The question is this. At which pressure does the lattice parameter c of ZnTe (P6_422) reach 9.477 Å, within 0.010 Å? We answer it with calculations using r2SCAN in VASP 6.6.1. The available settings are limited to 0, 2, 4, 6 and 8 GPa. Other settings cannot be computed.

At 0 GPa, the starting point, the value comes out as 9.716 Å. Here the result is too high. Since pressure usually shortens the lattice parameters, we can tell where to look rather than guess. The next run uses 2 GPa, and it yields 9.626 Å.

Following the straight line through the last two runs leads to about 5.3 GPa. So the next run is at 6 GPa, which yields 9.482 Å. At 6 GPa we obtain 9.482 Å, and the target is met. In total the search took three runs.